### The mean nearest-neighbour distance across crystals that contain oxygen and a match to the target

To find which of 10 crystals that contain oxygen has a mean nearest-neighbour distance within 0.04 Å of 2.62 Å, I calculated the candidates in turn with SCAN, using VASP 6.6.1. Here are the candidates with their mean atomic mass, which I had beforehand:

```
candidate         structure  mean atomic mass (u)
BaSrHf2O6             Fm-3m                 67.79
Sr2SO5                 C2/m                 35.91
Ca3SnO                Pm-3m                 50.99
SrPb3O4               Pm-3m                 96.65
HfMoO5                   Pm                 50.63
YAlO3                  R-3c                 32.78
SnSiO4                F-43m                 35.13
NaCNO                   R3m                 16.25
TaCdO3     cubic perovskite                 68.27
KCdHCO3               P-6m2                 30.36
```

The choice was guided by earlier results on crystals that contain oxygen: those with a higher mean atomic mass mostly also have a larger mean nearest-neighbour distance. I started with BaSrHf2O6, whose mean nearest-neighbour distance came out at 2.23 Å. That was too low. I tried SrPb3O4 next, with a mean atomic mass of 96.65 u, which is higher, and found 2.60 Å. That makes this the crystal I was after, matching 2.62 Å closely enough.